Adjustment of share of Ta replaced by Nb to a target density in Ta2Se8I (I422)

For Ta2Se8I (I422), the share of Ta replaced by Nb is sought at which the density equals 5.81 g/cm³ within a tolerance of 0.05 g/cm³. The calculations use PBEsol in VASP 6.6.1. At settings other than 0, 25, 50, 75 and 100 %, no runs could be done.

The search begins at 25 %, where the result is 6.30 g/cm³.

The value lies above the target. To establish the direction of change, a further run is made at 0 %, which yields 6.55 g/cm³.

A straight line through the last two runs reaches the target at about 74 %. The nearest available setting is 75 %, which gives 5.78 g/cm³.

With this value the tolerance is met, and the search is complete.